Here the goal is a band gap of 5.7 eV, to within 0.3 eV, and the candidates are 11 crystals that contain magnesium. Using PBE in Elk, we calculate them one at a time. The atomic positions and cell shapes come from an earlier relaxation with PBEsol.

To guide the search, the mean atomic mass of each candidate is listed below:

```
candidate             mean atomic mass (u)
Mg4GeSn (P4/mmm)                      48.1
Rb2MgF4 (I4/mmm)                      38.7
Mg2Sb (antifluorite)                  56.8
Na2MgF4 (I4/mmm)                      20.9
Mg2SeS (P-4m2)                        39.9
CaMg2BiAs (P3m1)                      74.5
MgZnSe2 (Pmc2_1)                      61.9
Mg2SO (P4/mmm)                        24.2
K2MgF4 (I4/mmm)                       25.5
Mg2AsI (P3m1)                         62.6
Mg4GeC (P4/mmm)                       30.3
```

For crystals that contain magnesium, earlier results show that mean atomic mass and band gap tend to move in opposite directions: a higher mean atomic mass mostly means a smaller band gap. We use this to pick the next candidate.

The search begins with Mg2SO, giving 3.2 eV. Since the value falls short, we look for a lower mean atomic mass and choose Na2MgF4, with 20.9 u. Its result is 5.9 eV. This is the crystal we were looking for.